We wish to determine the share of S replaced by Te that brings the lattice parameter b of PdPtSe2S2 (single layer) to 5.74 Å, to within 0.02 Å. The calculations are made in VASP with PBE. It should be kept in mind that runs are possible at 0, 25, 50, 75 and 100 % and at no other settings.

We begin at 75 % and obtain 6.05 Å.

This is too high. Since a single run does not tell us in which direction to go, we make a second run at 25 %, which gives 5.83 Å.

A straight line through the last two results reaches the target at about 5 %. The nearest available setting is 0 %, which gives 5.74 Å.

Since this value is close enough to the target of 5.74 Å, the search is complete. It took three runs.